Which of 10 crystals that contain antimony had a bulk modulus of 64 GPa, to within 4 GPa, was determined by calculating one candidate at a time with PBEsol in the unnamed code. The following table gives the mean nearest-neighbour distance of the candidates, as found in earlier calculations.

| candidate | mean nearest-neighbour distance (Å) |
|---|---|
| MgZnSi2Sb2As2 (C2) | 2.4724 |
| In6Sb2AsP3 (P31m) | 2.6050 |
| In6SbAs3P2 (P31m) | 2.6023 |
| InAg2Sb (P-6m2) | 2.8075 |
| Cs3K2AgSb2 (R-3m) | 3.3013 |
| GaIn3Sb3P (R3m) | 2.5852 |
| AlGaIn4Sb6 (P3m1) | 2.7469 |
| Al2Ga4SbN5 (Pm) | 1.9770 |
| B3SbAsP (P3m1) | 2.0331 |
| SrCaSbI (Pmmm) | 3.1648 |

In earlier results for crystals that contain antimony, those with a larger mean nearest-neighbour distance had mostly shown a lower bulk modulus. The candidates were selected on this basis.

First, In6Sb2AsP3 was calculated, giving 54 GPa. This was too low, so a crystal with a smaller mean nearest-neighbour distance came next: MgZnSi2Sb2As2, with 2.4724 Å. It gave 58 GPa. The result fell short of the target, and B3SbAsP, whose mean nearest-neighbour distance was 2.0331 Å, was chosen for its smaller mean nearest-neighbour distance. It gave 132 GPa. The search ended without a match. From the results so far and the rule that guided the search, the wanted crystal was expected to have a mean nearest-neighbour distance between 2.0331 Å and 2.4724 Å, but none of the untried candidates fell in that range. The closest result was that of MgZnSi2Sb2As2, at 58 GPa.